Goal: find the biaxial strain in the (001) plane at which the density of SiGeO4 (Cmmm) reaches 5.266 g/cm³, within 0.020 g/cm³. Calculations with PBE in CP2K answer this. The settings open to us are limited to -3, -1.5, 0, +1.5 and +3 %.

A first calculation at 0 % yields 5.107 g/cm³. Next run: -3 %, chosen because the value is too low and stretching a crystal usually lowers its density. It gives 5.326 g/cm³. By a straight line through the last two points, the target lies at about -2.2 %. The run at -1.5 %, the closest setting available, gives 5.216 g/cm³. No setting meets the target of 5.266 g/cm³. The results of -3 % and -1.5 %, neighbouring settings, lie on either side of it, but neither is within the tolerance. Closest is -1.5 %, with 5.216 g/cm³. A straight line between the two results reaches 5.266 g/cm³ at about -2.2 %.